The task is to find which of 10 crystals of two elements has a band gap of 0.51 eV, to within 0.09 eV. We work through the candidates one by one. The calculations use rSCAN in VASP 6.6.1. Before these calculations, the structures had been relaxed with a different method, r2SCAN+D3(BJ). The table below gives the known mean atomic mass of every candidate.

<table>
<tr><th>candidate</th><th>structure</th><th>mean atomic mass (u)</th></tr>
<tr><td>Te2C</td><td>Pbcn</td><td>89.07</td></tr>
<tr><td>HgI</td><td>wurtzite</td><td>163.75</td></tr>
<tr><td>TeSe</td><td>C2</td><td>103.29</td></tr>
<tr><td>HgBr</td><td>wurtzite</td><td>140.25</td></tr>
<tr><td>HSe</td><td>P4_12_12</td><td>39.99</td></tr>
<tr><td>HgBr</td><td>I4/mmm</td><td>140.25</td></tr>
<tr><td>PtSe2</td><td>CdI2 type</td><td>117.67</td></tr>
<tr><td>NiO2</td><td>CdI2 type</td><td>30.23</td></tr>
<tr><td>SnS2</td><td>P6_3mc</td><td>60.94</td></tr>
<tr><td>PtS2</td><td>CdI2 type</td><td>86.40</td></tr>
</table>

For crystals of two elements, earlier results show that the mean atomic mass and the band gap mostly move in opposite ways. So a higher mean atomic mass points to a smaller band gap. I chose candidates with this in mind. The search begins with Te2C. Its band gap is 0.97 eV. The value is too high, so the next crystal needs a higher mean atomic mass. We try PtSe2 (117.67 u) and get 0.00 eV. We draw a straight line through the last two results. It meets the target at a mean atomic mass of about 102.63 u. The nearest remaining crystal is TeSe (103.29 u). Its result is 0.55 eV. This result is within the tolerance, so the search is over. This is the crystal we wanted.